Search among crystals that contain bismuth for a target Young's modulus

Which of 8 crystals that contain bismuth has a Young's modulus of 57 GPa, within 3 GPa? Candidates are run in turn with LDA in CP2K 2026.2. The volume per atom of each candidate is known from earlier calculations and is listed below.

```
candidate           structure  volume per atom (Å³)
Bi3SbS6                   R3m                23.994
Bi2PICl2               Pmn2_1                29.505
TlBiO3       cubic perovskite                15.215
YBi                 rock salt                29.241
Tl2BiSb                P4/mmm                28.666
Bi2Sb2Te5Se                Pm                31.396
BiI3                    P-31m                40.607
Bi3SbSe6                  R3m                26.824
```

For crystals that contain bismuth, earlier results link a larger volume per atom to a mostly lower Young's modulus. The next candidate is chosen on that basis.

1. The first candidate is YBi. Its Young's modulus comes out as 93 GPa.
2. Too high. Moving to a larger volume per atom, BiI3 (40.607 Å³) is calculated and yields 16 GPa.
3. This is too low, so a crystal with a smaller volume per atom is next: Bi2Sb2Te5Se, with 31.396 Å³. It gives 61 GPa.

Search closed without a match. From the results so far and the rule guiding the search, the wanted crystal should have a volume per atom between 31.396 Å³ and 40.607 Å³, yet none of the untried candidates falls in that range. The closest result was that of Bi2Sb2Te5Se, at 61 GPa.